The goal is a volume per atom of 11.053 Å³ for AlGa3O6 (Cm), within 0.030 Å³. The setting varied is the biaxial strain in the (001) plane. Calculations use GFN1-xTB in tblite. Calculations are restricted to the settings 0, +1, +2 and +3 %.

Run one uses +1 %. It yields 11.219 Å³. The current value is too high. It is known that stretching a crystal usually gives it more volume. The search therefore moves to 0 %, which gives 11.055 Å³. This meets the tolerance. The workflow ends the search.